At what pressure does the mean nearest-neighbour distance of ScAlO3 (R3c) come to 1.8953 Å, within 0.0009 Å? This is settled by calculations with VASP using PBEsol. In practice this question can only be addressed at 0, 2, 4 and 6 GPa, since these are the only settings at which runs are possible.

A calculation at 0 GPa provides the starting value of 1.9130 Å. The result so far was too high, and since pressure usually brings the atoms closer together, the next run used 2 GPa, which gave 1.9069 Å. A linear estimate based on the two latest runs gives roughly 5.8 GPa, and the calculation at the closest available setting, 6 GPa, returns 1.8954 Å. The result is therefore close enough to the target, and the search concluded after three runs.